Calculations with PBEsol in ABINIT are used to find the strain along [11-20] under uniaxial stress that brings the minimum direct gap of MgCdSeS (P3m1) to 1.513 eV within 0.008 eV. Only the following settings can be evaluated: 0, +1.2, +2.4 and +3.6 %.

At 0 %, the initial run gives 1.608 eV. The opening run was placed at the end of the range and returned a value above the target. This leaves candidate settings on one side only. The run at +2.4 % follows and yields 1.530 eV. The previous step moved toward the target without reaching it. A run further on, at +3.6 %, yields 1.488 eV. The neighbouring settings +2.4 % and +3.6 % give results on either side of 1.513 eV, and both miss the tolerance. The best available setting is therefore +2.4 %, with 1.530 eV. On a straight line between the two results, the target corresponds to about +2.9 %.